Here, 12 crystals that contain hafnium are candidates, and the task is to find one whose bulk modulus is 178 GPa, within 6 GPa. Bulk modulus is calculated for each in turn with PET-MAD-S 1.6 in UPET. Values of the volume per atom from earlier calculations are collected below for all candidates.

| candidate | structure | volume per atom (Å³) |
|---|---|---|
| ZrHf3NbC3N2 | Imm2 | 12.05 |
| HfTiGe2 | P2_1/m | 17.16 |
| HfTi2CN2 | C2/c | 10.56 |
| ZrHfTi2Ge4 | Pmm2 | 17.30 |
| HfNbC2 | P4/mmm | 11.75 |
| HfNbMo2 | P2/m | 17.48 |
| HfWO4 | P2_1/c | 11.91 |
| HfPt4Ge | P-6m2 | 16.28 |
| HfWCN | P4/mmm | 11.01 |
| HfTiTaN3 | P3m1 | 10.63 |
| Zr5HfN6 | C2/m | 12.08 |
| BaHfNCl | R3m | 19.92 |

Among crystals that contain hafnium, a larger volume per atom has mostly gone with a lower bulk modulus in earlier results. The search uses this as a guide.

HfWCN is the first candidate. Its bulk modulus is 268 GPa. Too high. Next comes HfTiGe2, whose volume per atom is larger at 17.16 Å³, and it gives 119 GPa. Too low. Next comes HfPt4Ge, whose volume per atom is smaller at 16.28 Å³, and it gives 180 GPa. That value lies within the tolerance, and the search among crystals ends here after three runs.